The task is to find which of 9 crystals of space group Cmmm that contain fluorine has a maximum zone-centre phonon frequency without LO shift of 619.08 cm⁻¹, to within 10.00 cm⁻¹. Calculations with PET-MAD-S 1.6 in UPET give the maximum zone-centre phonon frequency without LO shift of one candidate at a time. Previous calculations fix the mean nearest-neighbour distance of every candidate. The table below gathers these results.

| candidate | mean nearest-neighbour distance (Å) |
|---|---|
| Y2PF3 | 2.273 |
| K2YTe2F | 2.830 |
| CaCdF4 | 2.230 |
| Rb2YTe2F | 2.867 |
| NbPF | 2.279 |
| LuSc2F9 | 2.025 |
| RbK3F4 | 2.675 |
| NaAsF4 | 2.073 |
| InAsF4 | 2.144 |

For crystals of space group Cmmm that contain fluorine, earlier results link a larger mean nearest-neighbour distance to a lower maximum zone-centre phonon frequency without LO shift in most cases, and the search relies on this link. The search starts with InAsF4, whose maximum zone-centre phonon frequency without LO shift comes out at 424.45 cm⁻¹. Since the value is too low, the search moves to LuSc2F9, whose mean nearest-neighbour distance is smaller at 2.025 Å. Its result is 621.30 cm⁻¹. With this result, the search has found the crystal it looks for.